For InP (zinc blende), we search for the biaxial strain in the (001) plane that gives an in-plane stress of −1.1 GPa within 0.2 GPa. The runs use SCAN in GPAW. Calculations are available only at -2, -1, +1 and +2 %.

The first run, at −2 %, gives −2.1 GPa.

Because more stretching needs more tensile stress, a result that is too low points to +1 %. That setting gives 1.0 GPa.

Drawing a straight line through the last two results points to about −1.0 %. At the nearest setting, −1 %, the result is −1.0 GPa.

This value is close enough to −1.1 GPa. The search is complete after three runs.